**Screening of crystals that contain scandium by effective electron mass**

This section describes a search among 8 crystals that contain scandium for an effective electron mass of 1.60 mₑ, with a tolerance of 0.08 mₑ. Calculations are performed with revPBE in VASP, one candidate at a time. The geometries are those obtained from an earlier relaxation with PBEsol. Below, each candidate is listed with its band gap from earlier calculations.

| candidate | structure | band gap (eV) |
|---|---|---|
| Sc2ZnO4 | spinel | 3.13 |
| LaScSi2O7 | C2 | 4.84 |
| Sc2GaInO6 | R3 | 3.46 |
| Sc2Zn2AlInO8 | Cm | 2.13 |
| Sc2SiGeO7 | Cm | 4.59 |
| Sc2O3 | R-3c | 4.28 |
| ScInSiGeO7 | P1 | 3.54 |
| Sc2GaIn2N5 | R3m | 1.06 |

In earlier results for crystals that contain scandium, the effective electron mass is mostly larger when the band gap is larger. The selection of candidates is based on this.

1. The search starts with Sc2SiGeO7, which gives 2.40 mₑ.
2. A smaller band gap is sought in the next candidate because the last result lies above the target. This leads to ScInSiGeO7, with 3.54 eV, which gives 0.45 mₑ.
3. A linear estimate from the last two results places the target near a band gap of 4.16 eV. The closest remaining candidate is Sc2O3, at 4.28 eV, which yields 1.63 mₑ.

This crystal is therefore accepted as the one looked for, and the search is concluded.